**Picking a crystal by its band gap among crystals of space group P2_1/c that contain nitrogen**

Out of 11 crystals of space group P2_1/c that contain nitrogen, we want the one with a band gap of 1.743 eV, give or take 0.100 eV. Each candidate gets its own PBEsol run in VASP.

Earlier calculations gave the mean nearest-neighbour distance for every candidate. The table lists them.

```
candidate	mean nearest-neighbour distance (Å)
ZrNF	2.14
TiMoN	2.02
Na3BN2	1.90
TaSeN	2.22
BeInN	1.88
LiCdN	2.08
BeCuN	1.73
NbNO	2.00
LiZnN	1.95
Zn3N2O8	1.52
LiBeN	1.77
```

In crystals of space group P2_1/c that contain nitrogen, earlier results link the two the other way round. A larger mean nearest-neighbour distance mostly means a smaller band gap. We let that steer the choice. The first run is TaSeN, and it gives 0.000 eV. Too low. So next we want a smaller mean nearest-neighbour distance. That's Na3BN2, at 1.90 Å. It gives 1.684 eV. That is within the tolerance of the target. So we have found it, after two runs.